For ZnHgPb6Se8 (P2/m), we search for the biaxial strain in the (001) plane that gives a density of 7.659 g/cm³, with a tolerance of 0.030 g/cm³. The calculations use PBE in VASP. The available settings are -2.4, -1.2, 0, +1.2 and +2.4 %. Nothing in between can be computed.

Our starting point is -2.4 %, with a result of 7.795 g/cm³.

The result so far is too high. Since stretching a crystal usually lowers its density, the next run uses -1.2 %, which gives 7.662 g/cm³. That falls within the tolerance, so the search is finished.